Matching the electron affinity of Sb2S2O (single layer) to a goal through the strain along the line at right angles to a shortest lattice vector under uniaxial stress

The question here is at which strain along the line at right angles to a shortest lattice vector under uniaxial stress the electron affinity of Sb2S2O (single layer) reaches 3.154 eV, within 0.004 eV. We answer it with LAK calculations in VASP 6.6.1. For the geometry, we relied on structures that had already been relaxed with r2SCAN. The available settings are limited to 0, +1.2, +2.4 and +4.8 %.

At 0 %, the first calculation yields 3.196 eV.

The first run already used a setting at one end of the range, and its result came out too high. That leaves only the settings on one side, so the next run uses +1.2 %, which gives 3.173 eV.

The last two runs, joined by a straight line, put the target at roughly +2.2 %. At +2.4 %, the closest setting to that, the result is 3.152 eV.

The result falls within the tolerance, so the search is finished after three runs.

Here is a summary of all the runs above, kept in the order in which they were carried out.

| strain (%) | electron affinity (eV) |
|---|---|
| 0 | 3.196 |
| 1.2 | 3.173 |
| 2.4 | 3.152 |